Question: which of 14 crystals of space group Amm2 has a shear modulus of 44.9 GPa, within 2.0 GPa? The shear modulus is calculated with MACE-MPA-0+D3(BJ) in MACE, one candidate at a time.

Earlier calculations give the formation energy of each candidate:

```
candidate	formation energy (eV/atom)
CsScHf2O6	-3.271
Al4AsP3	-0.541
K2PtI3Br	-1.200
RbScHf2O6	-3.319
MgSiP2O8	-2.504
KScHf2O6	-3.343
HfTiPb2O6	-2.649
In4AsP3	-0.176
AlIn3O4	-1.726
Ga4AsP3	-0.386
ZnSiO3	-2.335
La2I3Cl3	-2.267
MgSn3O4	-1.711
Zn3CdO4	-1.411
```

Earlier data on crystals of space group Amm2 help here. Those with a higher formation energy tend to have a lower shear modulus. So the formation energy points to the next candidate.

For In4AsP3, the first candidate, the calculation gives 25.9 GPa.

The last result is too low. So a crystal with a lower formation energy is next: Zn3CdO4, with -1.411 eV/atom. It gives 23.8 GPa.

For Zn3CdO4 the value went the wrong way. The rule of thumb failed here. The formation energy is not the only factor. The search continues. Since the result is too low, the next candidate has a lower formation energy. This is MgSiP2O8, with -2.504 eV/atom. Its result: 72.7 GPa.

From the last two results, a straight line gives a formation energy of about -1.883 eV/atom. The candidate AlIn3O4, at -1.726 eV/atom, is nearest. It gives 24.6 GPa.

Linear estimate from the last two results: a formation energy of about -2.054 eV/atom. The nearest remaining candidate is La2I3Cl3 (-2.267 eV/atom). Result: 14.6 GPa.

La2I3Cl3 breaks the rule of thumb. Its result lies further from the target. Other factors besides the formation energy matter. The search continues. Since the result is too low, the next candidate has a lower formation energy. This is ZnSiO3, with -2.335 eV/atom. Its result: 44.6 GPa.

ZnSiO3 gives 44.6 GPa. This meets the target of 44.9 GPa. The search took six runs.